**Locating a crystal with a given band gap among crystals of space group P3m1**

Here, 9 crystals of space group P3m1 are candidates. One of them should have a band gap of 0.8 eV, within 0.1 eV. The candidates are calculated one by one with WC, using SIESTA 5.4.2. Before these calculations, the structures had been relaxed with r2SCAN. The mean atomic mass of each candidate is available beforehand. It is shown here.

```
candidate   mean atomic mass (u)
NbSiC2                        36
Mg4TeSe3                      58
Al2In4Sb5P                    96
LaAlO3                        43
AgPtRu2                      126
Al3GaB2N6                     21
AlInAsP                       62
Zn3HgS4                       66
Al3Ga3AsP5                    43
```

It has been found for crystals of space group P3m1 that, where the mean atomic mass is higher, the band gap is mostly smaller. This guides the search.

1. For Al3Ga3AsP5, taken first, a band gap of 1.2 eV is found.
2. The value is too high. The next candidate, Mg4TeSe3, has a higher mean atomic mass (58 u). For it, 1.7 eV is obtained.
3. Against the rule of thumb, Mg4TeSe3 led away from the target. Clearly, the mean atomic mass does not decide everything. Further candidates are tried. We need a lower value, so we move to a higher mean atomic mass. Zn3HgS4 has 66 u and gives 0.8 eV.

With this crystal, the search is complete after three runs.